Calculations with PBEsol in VASP 6.6.1 are used to find a suitable pressure for BeCdNCl (P3m1). The target is a mean nearest-neighbour distance of 1.85 Å. The tolerance is 0.01 Å. Only the settings 0, 5, 10 and 20 GPa are available for runs.

The search starts at 0 GPa. The result is 1.88 Å. The current value is too high. It is known that pressure usually brings the atoms closer together. The search therefore moves to 5 GPa, which gives 1.85 Å. This meets the tolerance. The workflow ends the search.